We searched 13 crystals that contain oxygen for one with a volume per atom of 11.1 Å³, within 0.4 Å³, computing the volume per atom of each candidate in turn with revPBE in the unnamed code.

The candidates and their known mean atomic mass are as follows.

| candidate | mean atomic mass (u) |
|---|---|
| NiO (rock salt) | 37.35 |
| BaO (rock salt) | 76.66 |
| PbO2 (fluorite) | 79.73 |
| SrVO3 (cubic perovskite) | 37.31 |
| SrO (rock salt) | 51.81 |
| Li2O (antifluorite) | 9.96 |
| CeO2 (fluorite) | 57.37 |
| CO2 (I-42d) | 14.67 |
| HfO2 (fluorite) | 70.16 |
| CdO (rock salt) | 64.20 |
| CaO (rock salt) | 28.04 |
| MnO (rock salt) | 35.47 |
| PbZrO3 (cubic perovskite) | 69.28 |

In earlier results for crystals that contain oxygen, the volume per atom was mostly larger where the mean atomic mass was higher. The search uses this as a guide. We started with CdO, which gives 13.9 Å³. This is too high, so we turned to a crystal with a lower mean atomic mass: SrO, whose mean atomic mass is 51.81 u, gives 18.0 Å³. The outcome for SrO runs against the rule of thumb, showing that the mean atomic mass does not account for everything. The search continued. Since the result is too high, we chose Li2O, whose mean atomic mass is lower at 9.96 u, and obtained 8.6 Å³. The last two results, taken on a straight line, call for a mean atomic mass near 21.09 u, and the best match remaining, CO2 with 14.67 u, gives 8.0 Å³. With CO2 the value moved the wrong way, so the mean atomic mass is not the only factor at work, and we carried on with the remaining candidates. Since the result is too low, we chose MnO, whose mean atomic mass is higher at 35.47 u, and obtained 11.4 Å³. This is within the tolerance, so the crystal sought has been found after five runs.